For HfTiS4 (P-4m2), we seek the pressure giving a mean nearest-neighbour distance of 2.461 Å, with a tolerance of 0.003 Å, from PBE calculations carried out in the unnamed code. Calculations are available only at 0, 4, 8, 12 and 16 GPa.

We begin at 8 GPa, which gives 2.446 Å. The value so far is too low. Since pressure usually brings the atoms closer together, the next run used 0 GPa, which gave 2.480 Å. A straight line through the two most recent points meets the target near 4.5 GPa. The run at 4 GPa, the nearest possible setting, yields 2.463 Å. This value falls within the tolerance, and no further runs are needed.